For Ca3SbN (Pm-3m), the share of Ca replaced by Sr is sought at which a transverse speed of sound of 3.35 km/s is obtained, with a tolerance of 0.04 km/s. All runs were carried out with PET-OMAD-S in UPET. Runs can be carried out at 0, 33.3, 66.7 and 100 % and at no other settings.

The search is started at 66.7 %, which yields 3.05 km/s.

As the value is too low and one run gives no indication of the direction to take, the calculation is repeated at 33.3 %, yielding 3.36 km/s.

This result meets the target within the tolerance. The search was accordingly concluded, two runs having been made in all.

By interpolating between the calculated points, a setting of about 34.4 % is estimated for a value of exactly 3.35 km/s.